A target minimum direct gap among crystals that contain germanium

Which of 8 crystals that contain germanium has a minimum direct gap of 4.81 eV, within 0.20 eV, is determined by calculating the minimum direct gap for one candidate at a time with B3LYP in VASP. All structures had previously been relaxed using PBEsol. Known values of mean atomic mass for all candidates are given in the following table.

| candidate | structure | mean atomic mass (u) |
|---|---|---|
| GeSnO4 | P-4m2 | 43 |
| Si3Ge5Sn2 | I-4m2 | 68 |
| SiGeO4 | Cmmm | 27 |
| TiGeO4 | P-4m2 | 31 |
| GeSnTe2 | R-3m | 112 |
| SrTi2GeO6 | P4/mmm | 35 |
| SiGeAs2O | Cc | 53 |
| SiGeN2O | Cc | 29 |

Earlier results for crystals that contain germanium show that those with a higher mean atomic mass mostly have a smaller minimum direct gap. For crystals that contain germanium, this is used to guide the choice.

1. A value of 1.13 eV is calculated for the first candidate, Si3Ge5Sn2.
2. With the result too low, SiGeN2O is calculated next, as its mean atomic mass of 29 u is lower. The value obtained is 5.79 eV.
3. The last two results, joined by a straight line, point to a mean atomic mass of about 37 u. The candidate SrTi2GeO6, with 35 u, lies closest and gives 3.89 eV.
4. A linear estimate from the last two results places the target at a mean atomic mass near 32 u. The closest remaining candidate is TiGeO4, at 31 u, which yields 4.03 eV.

In total, four runs were made. According to the results and the rule of the search, the mean atomic mass of the wanted crystal should lie between 29 u and 31 u. Since no untried candidate has a value in that range, the search is stopped. The nearest result was that of TiGeO4, 4.03 eV.